Search among crystals that contain indium for a target Young's modulus

Target: a Young's modulus of 96.33 GPa, within 7.00 GPa. Candidates: 12 crystals that contain indium. Method: MACE-MPA-0 in MACE, one candidate per run.

Values of volume per atom for each candidate, from earlier calculations, are listed below.

| candidate | structure | volume per atom (Å³) |
|---|---|---|
| Al2In2Sb3N | Cmm2 | 26.365 |
| ScAl2Ga4InN8 | I-4m2 | 12.233 |
| Mg2InTlH6 | P4/mmm | 12.653 |
| ScInO3 | P6_3/mmc | 13.182 |
| Al2Ga2InAs4P | Cm | 24.013 |
| Li3In | Fm-3m | 18.780 |
| InBSbAs | Pmm2 | 22.815 |
| LiInS2 | R3m | 21.012 |
| InTe | rock salt | 31.196 |
| Sc3AlIn3N7 | Cm | 11.732 |
| InBPN | P3m1 | 14.213 |
| InAu2Sb | Pmmn | 23.814 |

Earlier results for crystals that contain indium show that those with a larger volume per atom mostly have a lower Young's modulus. This guides the choice of candidates. For LiInS2, the first candidate, the calculated Young's modulus is 27.06 GPa. Below target. Next is InBPN, with a smaller volume per atom (14.213 Å³). Result: 99.10 GPa. The crystal therefore matches the target, and no further candidates are needed.